We searched for the share of Si replaced by Ta at which Si3Ge2PbC2 (Cmm2) had a volume per atom of 20.065 Å³, allowing a deviation of 0.200 Å³. All runs used PBE in CP2K. We could only run calculations at 0, 33.3, 66.7 and 100 %, so we limited the search to these settings.

We began with a run at 33.3 %, which gave 18.677 Å³. The result was too low. With only one point we could not know which way to go, so a second run at 0 % followed. It gave 17.487 Å³.

A linear estimate from the last two runs put the target near 72 %. We used 66.7 %, the closest setting we could take, and obtained 19.450 Å³. A straight line through the last two runs reached the target at about 88 %. The nearest setting available was 100 %, which gave 20.417 Å³. The search ended without a setting that worked. The target of 20.065 Å³ lay between the results for 66.7 % and 100 %, which were neighbours among the available settings, but neither result was within the tolerance. The closer one was 100 %, with 20.417 Å³. A straight line between the two results reached the target at about 88 %.